**Which of the crystals that contain bismuth has the formation energy I want?**

Among 12 crystals that contain bismuth, I looked for a formation energy of −1.385 eV/atom to within 0.060 eV/atom, calculating one candidate at a time with r2SCAN in VASP. The table below lists the volume per atom for every candidate, taken from earlier calculations.

```
candidate                  volume per atom (Å³)
Cr3NiBi4 (P-3m1)                         22.632
TiBiO3 (cubic perovskite)                12.258
NaBiTe2 (Fdd2)                           33.574
TlPd6BBi (P-6)                           16.199
Sn2Bi2O7 (Fd-3m)                         13.682
RbBiO2 (R-3m)                            18.625
SnBiO4 (I-4m2)                           15.471
Bi4TeSO4 (Cmmm)                          19.185
PtBi2 (CdI2 type)                        27.723
AlGaInBiSb4 (Ama2)                       34.162
Li2AgBi (F-43m)                          19.487
Al3BiAs2 (Imm2)                          25.583
```

Among crystals that contain bismuth, earlier results suggest that a larger volume per atom mostly goes with a higher formation energy. That gave me a way to choose.

I began with PtBi2 and got −0.219 eV/atom. That is too high, so next comes a crystal with a smaller volume per atom: TlPd6BBi, with 16.199 Å³. It gives −0.183 eV/atom. With TlPd6BBi, the value went the wrong way despite the rule of thumb. Clearly the volume per atom is not the whole story, and the search continues. Since the value is too high, I chose TiBiO3, with a volume per atom of 12.258 Å³, which is smaller. The result is −2.157 eV/atom. By a straight line through the last two points, the target should lie at a volume per atom near 13.799 Å³. I chose Sn2Bi2O7 (13.682 Å³) and got −1.650 eV/atom. A straight line through the last two results puts the target at a volume per atom of about 14.426 Å³. Of the remaining candidates, SnBiO4 comes nearest (15.471 Å³), and it gives −1.361 eV/atom. So SnBiO4 it is, with −1.361 eV/atom. That took five runs.